Finding a wanted refractive index among crystals that contain bromine

Target: a refractive index of 1.687, within 0.020. The candidates are 12 crystals that contain bromine. Their refractive index is calculated one by one with r2SCAN in the unnamed plane-wave code.

The band gap of every candidate is known from earlier calculations. It is listed below.

| candidate | band gap (eV) |
|---|---|
| Cs2BrCl (P4/mmm) | 5.43 |
| Ag4BrCl3 (Pm-3m) | 1.25 |
| Ag2BrCl (P-4m2) | 1.58 |
| Ag4Br3Cl (P-43m) | 1.56 |
| RbBr (rock salt) | 4.89 |
| K2BrCl (P4/mmm) | 5.36 |
| CsBr (CsCl type) | 5.19 |
| Ac4BrCl3O4 (I4mm) | 4.86 |
| Ac2BrClO2 (P4mm) | 4.85 |
| Rb2IBrO6 (R3m) | 3.81 |
| Ag4BrCl3 (P-43m) | 1.61 |
| Bi4IBr3O4 (Pm) | 2.58 |

Earlier results for crystals that contain bromine show a trend. Those with a larger band gap mostly have a lower refractive index. This guides the choice. The rule applies only to crystals that contain bromine. A first calculation for Ag4Br3Cl gives 1.968. Too high. The next pick is Rb2IBrO6, whose band gap is larger, at 3.81 eV. The result is 1.723. That is too high. The next candidate has a larger band gap. It is Ac2BrClO2, with a band gap of 4.85 eV. It gives 1.976. For Ac2BrClO2, the value went the wrong way. The rule of thumb failed here. The band gap alone does not decide. The search continues. Since the value exceeds the target, a crystal with a larger band gap is chosen next. This is K2BrCl, at 5.36 eV, which gives 1.531. The last two results suggest, on a straight line, a band gap of about 5.18 eV. The nearest candidate still open is CsBr (5.19 eV). Its result is 1.692. This is the crystal sought. The search is complete.